# Finding a target volume per atom for AlGaO3 (R-3) by varying the share of Al replaced by Sc

Here we search for the share of Al replaced by Sc that gives AlGaO3 (R-3) a volume per atom of 10.1 Å³, with a tolerance of 0.1 Å³, by running SevenNet-l3i5 calculations in SevenNet. Runs are available at 0, 25, 50, 75 and 100 % and at no other settings.

Our starting point is 0 %, which gives 9.4 Å³. The value from the first run, made at the end of the range, is too low. The remaining settings all lie on one side, so 25 % comes next. It yields 9.8 Å³.

From a linear estimate through the last two runs we get about 44 %, so we run at the nearest available setting, 50 %. It gives 10.1 Å³. This result is close enough to the target, so the search stops after three runs.

Below is the full list of runs from the steps above, kept in the order in which they were made.

```
share replaced (%)	volume per atom (Å³)
0	9.4
25	9.8
50	10.1
```